Using rigid-ion Morse in LAMMPS, I vary the biaxial strain in the (001) plane until the in-plane stress of Si2GeSnO8 (Pm) is 7.63 GPa to within 0.90 GPa. My runs have to be done at one of -2, -1, +1 and +2 %.

At -2 % the result is -9.53 GPa.
Result is too low. From physics, more stretching needs more tensile stress. Next I ran -1 %, and it gave -4.64 GPa.
Still short of the target after a step the right way. I tried +1 %, further on: 4.24 GPa.
A straight line through the last two runs reaches the target at about +1.8 %. The nearest setting available is +2 %, which gives 8.20 GPa.
This is within tolerance, so the search ends after four runs.